We want the share of Al replaced by Ga at which AlCuO2 (P6_3/mmc) has an effective electron mass of 0.60 mₑ, to within 0.01 mₑ. The runs below use PBEsol in VASP 6.6.1. For this question, the choice is limited to 0, 25, 50, 75 and 100 %, since those are the only settings at which runs are possible.

The first run, at 100 %, gives 0.47 mₑ. Starting from an extreme setting, the first result was too low. Settings on that side are exhausted by definition, so we move inward to 50 %. The result there is 0.55 mₑ. Drawing a straight line through the last two results, the target falls at about 19 %. The nearest setting we can use is 25 %. It gives 0.60 mₑ. This falls inside the tolerance, so no further runs are needed. In total the search took three runs.